The goal is a lattice parameter c of 58.26 Å for Ge2Pb5C3 (R3m), within 0.09 Å. The setting varied is the pressure. Calculations use PET-OMat-S in UPET 0.3.1. Only the settings 0, 1, 2 and 3 GPa are available for runs.

Run one uses 3 GPa. It yields 57.52 Å. The current value is too low. It is known that pressure usually shortens the lattice parameters. The search therefore moves to 2 GPa, which gives 57.72 Å. A linear estimate from the last two runs puts the target near -0.7 GPa. The closest setting that can be used is 0 GPa. It gives 58.45 Å. One result at 0 GPa and one at 2 GPa lie on either side of the target. A run at 1 GPa falls between these settings. Its result is 57.98 Å. The target of 58.26 Å lies between the results for 0 GPa and 1 GPa. These two settings are neighbours in the available range. Neither result is within the tolerance. The closest is 0 GPa, with 58.45 Å. A straight line between the two results reaches the target at about 0.4 GPa.